# Matching a wanted refractive index at 589 nm with excitons among crystals of space group C2/m

The task: find among 13 crystals of space group C2/m one whose refractive index at 589 nm with excitons is 2.016, within 0.020. I worked through the candidates one at a time with HSE06+BSE in VASP 6.6.1. All structures were first relaxed with HSE06, and the calculations start from those.

I started from the known mean atomic mass of each candidate:

```
candidate   mean atomic mass (u)
Sc2Sn2O7                   39.94
In2Ge2O7                   44.26
NbAlO4                     30.65
Ca3Nb2O8                   33.39
Ba2YTaO6                   64.05
Ta2O5                      63.13
Lu2ScAlO6                  51.79
La2ScAlO6                  44.58
Ba2TaBiO6                  76.06
Ca3V2O8                    26.93
Sc2InCu3O6                 40.95
ScAlGa2O6                  30.74
SiO2                       20.03
```

In earlier results for crystals of space group C2/m, a higher mean atomic mass is mostly paired with a higher refractive index at 589 nm with excitons. I used that pattern to decide which candidate to try.

First up is La2ScAlO6, with a refractive index at 589 nm with excitons of 2.134. The result is above the target, so I picked Ca3Nb2O8, whose mean atomic mass is lower at 33.39 u. It gives 1.969. Fitting a straight line to the last two results suggests a mean atomic mass of about 36.58 u. The nearest remaining candidate, Sc2Sn2O7 with 39.94 u, gives 2.007. So this is the crystal the search was meant to find.